Search among crystals with the half-Heusler structure for a target lattice parameter a

Which of 8 crystals with the half-Heusler structure has a lattice parameter a of 6.161 Å, within 0.030 Å? To answer this, LAK calculations in VASP were run for one candidate at a time.

The table below gives the known mean atomic mass of every candidate.

```
candidate  mean atomic mass (u)
TiNiSi                     44.9
LiInSi                     49.9
HfNiGe                    103.3
TaRuSb                    134.6
MgCuN                      34.0
MgAuN                      78.4
MgCuSb                     69.9
MgAgN                      48.7
```

The search drew on earlier results for crystals with the half-Heusler structure, in which a higher mean atomic mass mostly coincided with a larger lattice parameter a. First, MgAgN was calculated. Its lattice parameter a came out as 5.544 Å. Too low. A higher mean atomic mass was sought, and HfNiGe, at 103.3 u, gave 5.881 Å. The result lay below the target. The next candidate, TaRuSb, had a higher mean atomic mass (134.6 u) and gave 6.223 Å. The search, aimed at 6.161 Å, stopped with no candidate left to try in the indicated range. The data collected and the rule guiding the search put the mean atomic mass of the wanted crystal between 103.3 u and 134.6 u. The closest value obtained was 6.223 Å, for TaRuSb.